The search concerns Al2AsP (P-4m2) and asks which thickness of a film with (100) faces brings its minimum direct gap to 1.15 eV, within 0.04 eV. The answer is obtained from PBE+D3 calculations in VASP 6.6.1. All calculations used structures that had previously been relaxed with PBE. Calculations are available only at 6, 9.9, 13.9 and 17.9 Å.

The first run, at 17.9 Å, gives 1.38 eV.

A value that is too high at the very edge of the range leaves only one direction open. Accordingly, 13.9 Å is tried next, with a result of 1.26 eV.

The last step moved the value in the right direction but not far enough. The next run is at 6 Å, further along, and gives 0.56 eV.

The target lies between the results at 6 Å and 13.9 Å, so the next run is made at 9.9 Å, between the two. It gives 1.17 eV.

This satisfies the tolerance. The search therefore ends, having required four runs in total.